Question: which biaxial strain in the (110) plane gives Ge3Sn (P-4m2) a density of 5.473 g/cm³, to within 0.010 g/cm³? Runs with VASP 6.6.1 at the r2SCAN level settle it. Runs are available only at -1, 0, +1 and +2 %.

Starting at 0 %, we obtain 5.412 g/cm³. −1 % is run next, because the value is too low and stretching a crystal usually lowers its density. It gives 5.478 g/cm³. The target, 5.473 g/cm³, is met within tolerance, and the search ends.